At which biaxial strain in the (100) plane does the density of TaBe12 (I4/mmm) come to 4.098 g/cm³, within 0.020 g/cm³? This question is addressed by PBEsol calculations performed with GPAW 26.7.0. The settings considered here are limited to 0, +1.5, +3 and +4.5 %.

Starting at 0 %, we obtain 4.281 g/cm³. The result to date is too high. It is established that stretching a crystal usually lowers its density, so the search continues with +1.5 %, for which a value of 4.165 g/cm³ is obtained. From a linear estimate through the last two points, the target should lie at roughly +2.4 %. At +3 %, the closest available setting, we obtain 4.056 g/cm³. The target of 4.098 g/cm³ is bracketed by the neighbouring settings +1.5 % and +3 %, but both results lie outside the tolerance. The best available setting is +3 %, which gives 4.056 g/cm³, and a straight-line interpolation puts the target at approximately +2.4 %.